Solution: choosing the biaxial strain in its plane that gives TiSeS (single layer) its wanted film height

Problem: at which biaxial strain in its plane does the film height of TiSeS (single layer) reach 2.94 Å, within 0.01 Å? Calculations with PET-OMAD-S in UPET 0.3.1 answer this. The setting must be one of -2.4, -1.2, 0, +1.2 and +2.4 %, as no other runs are possible.

Starting at -1.2 %, the result is 3.02 Å. Too high so far. A second run at -2.4 %, needed to see the direction, gives 3.06 Å. By a linear estimate from the last two runs, the target lies near +1.2 %. The closest setting available, +1.2 %, gives 2.95 Å. This is within the tolerance, so the search ends here.